Searching crystals of three elements for a wanted maximum zone-centre phonon frequency without LO shift

The task is to find a crystal among 13 crystals of three elements whose maximum zone-centre phonon frequency without LO shift is 643 cm⁻¹. A deviation of 20 cm⁻¹ is allowed. We calculate one candidate after another with PBE in SIESTA. The mean atomic mass is already known for each candidate. The table lists it.

| candidate | mean atomic mass (u) |
|---|---|
| Mg2AsH (P4/mmm) | 31 |
| Li2LaAl (Heusler) | 45 |
| Mg3Sb2P4 (P-43m) | 49 |
| ScNiSb (half-Heusler) | 75 |
| NaCdP (P6_3mc) | 55 |
| HfNF (half-Heusler) | 70 |
| LaRu2As2 (I4/mmm) | 98 |
| ZrHfO4 (P-4m2) | 56 |
| NaLuSe2 (R-3m) | 89 |
| KIO4 (F-43m) | 38 |
| NbVC2 (P-6m2) | 42 |
| GaInN2 (R3m) | 53 |
| CaFeH3 (cubic perovskite) | 20 |

Among crystals of three elements, a higher mean atomic mass mostly goes with a lower maximum zone-centre phonon frequency without LO shift. This is known from earlier results. It guides the choice of candidates.

First comes Mg2AsH. The calculated maximum zone-centre phonon frequency without LO shift is 826 cm⁻¹.

This is too high. So we pick a crystal with a higher mean atomic mass: Li2LaAl, with 45 u. It gives 345 cm⁻¹.

A linear estimate from the last two results points to a mean atomic mass near 36 u. The closest remaining candidate is KIO4 (38 u). The result is 750 cm⁻¹.

Draw a straight line through the last two points. It meets the target at a mean atomic mass of about 40 u. We take NbVC2, with 42 u, which gives 640 cm⁻¹.

The result is close enough to the target. This crystal is the answer.